Among 15 crystals that contain rhenium, I want the one whose density of states near the Fermi level comes to 0.91 states/eV per atom within 0.03 states/eV per atom. The density of states near the Fermi level is calculated with LDA (VWN) in FLEUR MaX-R8.1, candidate by candidate. Structure relaxation was done earlier, with rev-vdW-DF2.

For all candidates the mean atomic mass is known beforehand, as listed here:

| candidate | mean atomic mass (u) |
|---|---|
| ReTe2 (P6_3/mmc) | 147.14 |
| PtReS4 (P2/m) | 84.92 |
| ReSnSe2S2 (P2/m) | 87.83 |
| ReMoSe4 (P-6m2) | 99.67 |
| ReTeS (P-6m2) | 115.29 |
| ReWTe2Se2 (P3m1) | 130.53 |
| TaReSe4 (P2/m) | 113.84 |
| ReMoTe4 (P-6m2) | 132.09 |
| ReWTe2S2 (P-6m2) | 114.89 |
| Re2Te3Se (P3m1) | 139.03 |
| TaReS4 (P-6m2) | 82.57 |
| ReMoS4 (P-6m2) | 68.40 |
| ReTe2 (R3m) | 147.14 |
| ReTeSe (P-6m2) | 130.93 |
| TaReSe2S2 (P-6m2) | 98.20 |

I go by a trend from earlier results for crystals that contain rhenium: the ones with a higher mean atomic mass mostly also have a higher density of states near the Fermi level.

I start with ReMoS4: 0.61 states/eV per atom. Below target, so I go to ReMoSe4, with a higher mean atomic mass of 99.67 u, and get 0.61 states/eV per atom. That is below the target. I move to a higher mean atomic mass and take ReMoTe4 (132.09 u), which gives 0.67 states/eV per atom. Too low. I switch to a higher mean atomic mass, choosing ReTe2 (P6_3/mmc) at 147.14 u: 0.91 states/eV per atom. This is the crystal I was looking for, and the search ends after four runs.